Which of these 12 crystals that contain germanium has a minimum direct gap of 3.842 eV, within 0.100 eV? To find out, I calculate the minimum direct gap for one candidate at a time with LDA in SIESTA. Earlier calculations give the mean nearest-neighbour distance for every candidate, as follows:

\begin{tabular}{lr}
\hline
candidate & mean nearest-neighbour distance (Å) \\
\hline
GeSnSe2 (Pmn2\_1) & 2.6936 \\
MgGe2SnO4 (I4mm) & 2.0383 \\
GeSb2Te4 (R3m) & 2.9741 \\
MgGeAs2 (I-42d) & 2.4815 \\
Si9Ge5 (R3m) & 2.3682 \\
MgGeO3 (C2/c) & 1.8058 \\
Si3GeO8 (Pmmm) & 1.7767 \\
GeSe (Pnma) & 2.5956 \\
Li2WGeO6 (R-3) & 1.9019 \\
Ge4SnTe4S (R3m) & 2.8277 \\
LiGeBO4 (I-4) & 1.5790 \\
Ge2Sb4Te7Se (Pm) & 2.9521 \\
\hline
\end{tabular}

What helps here is that, for crystals that contain germanium, earlier results show a larger mean nearest-neighbour distance mostly going with a smaller minimum direct gap. I picked candidates on that basis. The first candidate was GeSb2Te4, with a minimum direct gap of 0.198 eV. The result lies below the target. The next candidate was MgGeO3, with a smaller mean nearest-neighbour distance of 1.8058 Å, and it gave 2.674 eV. Too low, so the search moved to a smaller mean nearest-neighbour distance. The next candidate, LiGeBO4 with 1.5790 Å, gave 4.970 eV. From the two latest results, a straight line suggests a mean nearest-neighbour distance of roughly 1.6904 Å. Among the remaining candidates, Si3GeO8 is closest with 1.7767 Å. Its result was 3.865 eV. That matches the target of 3.842 eV within the tolerance, so this is the crystal I was looking for. It took four runs to find it.